The aim is to find the pressure at which the change in volume per atom of HfAl (Cmcm) equals −6.88 % to within 0.40 %. Calculations were performed with PBE in SIESTA. Within this data set, the setting takes the values 5, 10, 15 and 20 GPa only.

The initial calculation at 20 GPa yields −12.26 %. An end setting was used first and its value is too low. Only one side is left to search, and 10 GPa comes next, with −7.03 %. This value lies within the tolerance of the target, and the search stops here.